The goal: among 12 crystals of two elements, find an elastic constant C11 of 165.54 GPa. Within 20.00 GPa is fine. The elastic constant C11 comes from r2SCAN, run in the unnamed plane-wave code, candidate by candidate. Each candidate has a known volume per atom from earlier calculations. They are listed below.

```
candidate,volume per atom (Å³)
YP (rock salt),22.94
ZrSe2 (fluorite),23.78
TlBr (rock salt),37.34
TaGe (zinc blende),24.55
Na2Te (P6_3/mmc),27.75
NiGe (CsCl type),12.65
Re2W3 (R-3m),15.46
CuIr (WC type),13.18
Ta3Al5 (P4/mmm),16.15
WSi2 (P6_422),13.34
SnO2 (P3_221),16.73
TaPt3 (Cu3Au type),15.65
```

Earlier results for crystals of two elements show a pattern. Those with a larger volume per atom mostly have a lower elastic constant C11. We use that to pick the next candidate.

The first run is Re2W3, and it gives 581.73 GPa.

Above target. Next is Na2Te, whose volume per atom is larger, at 27.75 Å³. We get 40.37 GPa.

Draw a straight line through the last two results. Target at a volume per atom of about 24.91 Å³. So we take TaGe, whose volume per atom is 24.55 Å³. That gives 111.08 GPa.

From the last two points, a straight line gives a volume per atom of roughly 22.09 Å³. YP is closest among the rest, at 22.94 Å³. We get 208.14 GPa.

A linear estimate from the last two results says: volume per atom near 23.65 Å³. The nearest candidate left is ZrSe2, with 23.78 Å³. Result: 178.96 GPa.

So this is the crystal we were looking for.